The question is at which share of Se replaced by S the band gap of CdSe (zinc blende) reaches 0.59 eV, within 0.03 eV. We answer it with PBE+D3 calculations in GPAW. The available runs are at 0, 25, 50, 75 and 100 % only.

At 25 % the result is 0.69 eV. That is too high. One run does not tell us which way to go, so we try 50 % next and get 0.79 eV.

A straight line through the last two runs reaches the target at about 0 %. The nearest available setting is 0 %, and it gives 0.59 eV. That is within the tolerance, so the search stops here.